# Target density of states near the Fermi level of TiBe (CsCl type): scan over share of Be replaced by Ru

This search looked for the share of Be replaced by Ru at which TiBe (CsCl type) had a density of states near the Fermi level of 0.514 states/eV per atom, within 0.008 states/eV per atom. All runs used WC in FLEUR MaX-R8.1. All structures used here had first been relaxed with PBEsol. The available settings were 25, 50, 75 and 100 %, and no runs were made at other values.

At 50 %, the first calculation gave 0.493 states/eV per atom.

The value was below the target. Since a single run gave no direction, we tried 75 % next, which gave 0.383 states/eV per atom.

Because the last step went the wrong way, we ran the calculation at 25 % on the other side and obtained 0.512 states/eV per atom.

This was close enough to the target, and we stopped the search at that point.